A search among crystals that contain gallium for a given minimum direct gap

Among 14 crystals that contain gallium, one with a minimum direct gap of 1.0 eV, within 0.1 eV, is sought. Candidates are calculated one at a time with LDA in CP2K 2026.2.

The table below lists the formation energy of every candidate, taken from earlier calculations.

| candidate | formation energy (eV/atom) |
|---|---|
| Al3GaAs3P (R3m) | -0.4835 |
| Al2GaP3 (Imm2) | -0.5662 |
| GaInTeSe (P-6m2) | -0.4133 |
| Al5GaAs6 (Pmm2) | -0.4688 |
| Ga4TeSe2S (R3m) | -0.5195 |
| ScGaCu2O4 (C2/m) | -2.0492 |
| AlGa2BP4 (R3m) | -0.3037 |
| AlGaInSb3 (Imm2) | -0.1412 |
| Al3GaInP5 (R3m) | -0.4919 |
| Al2GaBAs4 (Pmm2) | -0.1963 |
| GaInSe2 (P-6m2) | -0.5129 |
| AlGa3Sb4 (P3m1) | -0.1490 |
| AlGaInN3 (P3m1) | -0.8319 |
| YScGa2N4 (R-3m) | -1.2342 |

For crystals that contain gallium, earlier results show that a higher formation energy mostly goes with a smaller minimum direct gap, and this guides the choice. The first candidate is Al2GaBAs4, with a minimum direct gap of 0.7 eV. The result is too low, which points to a lower formation energy. The next candidate is therefore Al5GaAs6, with a formation energy of -0.4688 eV/atom, and it gives 1.5 eV. Drawn through the last two results, a straight line meets the target at a formation energy of about -0.2985 eV/atom. Nearest among those left is AlGa2BP4, at -0.3037 eV/atom. It yields 0.9 eV. This crystal is therefore the one sought, found after three runs.